## Tuning the uniaxial stress of HgSnN2 (R3m) by strain along [11-20] under uniaxial stress

This search aimed to find the strain along [11-20] under uniaxial stress that brings the uniaxial stress of HgSnN2 (R3m) to -1.763 GPa, within 0.200 GPa. All runs used PBEsol in VASP. Only the settings -2.4, -1.2, +1.2 and +2.4 % were available for the runs.

Starting at -1.2 %, we obtained -0.846 GPa. Because more stretching needs more tensile stress and the last result was too high, the next setting followed directly: -2.4 %. Its run gave -1.753 GPa. The value was within the tolerance, so we stopped after two runs.